The aim is to find, among 11 crystals of space group P3m1, one with a minimum direct gap of 1.128 eV, within 0.100 eV. Candidates are calculated one by one with HSE06 in VASP. Structures come from a prior relaxation with PBEsol.

For guidance, the mean atomic mass of each candidate is given here.

| candidate | mean atomic mass (u) |
|---|---|
| CaLiGaAs2 | 53.3 |
| BaGeCO | 59.5 |
| YAl2N3 | 30.8 |
| AlIn2As3 | 80.2 |
| Ga3AsP2 | 57.7 |
| MgCdHgSe3 | 95.7 |
| Al5InN6 | 27.8 |
| Zn2Hg2Te2SeS | 112.3 |
| Al3InAs2P2 | 50.9 |
| ScAl4BN6 | 20.6 |
| Ga2InSb2As | 95.5 |

In earlier results for crystals of space group P3m1, those with a higher mean atomic mass mostly have a smaller minimum direct gap. The choice of candidate follows this trend.

For Zn2Hg2Te2SeS, the first candidate, the minimum direct gap comes out as 0.608 eV. The value falls short of the target, which points to a lower mean atomic mass. MgCdHgSe3, with 95.7 u, gives 1.183 eV. With this result, the crystal sought is found after two runs.